### Target maximum atomic spin moment for FeNiB2 (Imma): search over biaxial strain in the (001) plane

The biaxial strain in the (001) plane is sought at which FeNiB2 (Imma) has a maximum atomic spin moment of 0.805 μB, to within 0.004 μB. The maximum atomic spin moment is calculated with PBEsol using VASP. Calculations are available only at the following settings: 0, +1.5, +3 and +4.5 %.

The first run, at +1.5 %, gives 0.834 μB. The result exceeds the target. To establish the direction, a second run is made at +4.5 %. It gives 0.888 μB. A straight line through the last two runs reaches the target at about -0.1 %. The nearest available setting is 0 %, which gives 0.806 μB. This lies within the tolerance of the target value, and the search ends here.